The question for Nb2O5 (C2/m) is which biaxial strain in the (100) plane puts its effective electron mass at 0.642 mₑ, allowing 0.008 mₑ either way. We find out with PBEsol calculations in the unnamed plane-wave code. The settings available for the runs were -1.5, -0.75, 0, +0.75 and +1.5 %, and no others.

Starting with 0 %, we get 0.598 mₑ.

The value is below the target. With only one run we cannot tell which direction helps, so we try +0.75 % as well, which gives 0.642 mₑ. Since the result now agrees with the target within the tolerance, no further runs are needed.